For Zn2PBr (P3m1), the lattice parameter c should reach 6.7406 Å, within 0.0100 Å. The task is to find the share of Br replaced by Cl at which this happens. Each run is a PBE+D3(BJ) calculation in VASP 6.6.1. Results can be computed for 0, 33.3, 66.7 and 100 %, but not for any other setting.

The search begins at 66.7 %. Here the result is 6.6415 Å. This value is too low. One run does not show which way to go. So a second run is made at 100 %. It gives 6.5363 Å.

The last two runs define a straight line. This line reaches the target at roughly 35 %. The run at the nearest setting, 33.3 %, gives 6.7406 Å. The target of 6.7406 Å is met within the tolerance. The search took three runs.

The table below lists all runs described above, in the order they were made.

\begin{tabular}{lr}
\hline
share replaced (\%) & c (Å) \\
\hline
66.7 & 6.6415 \\
100 & 6.5363 \\
33.3 & 6.7406 \\
\hline
\end{tabular}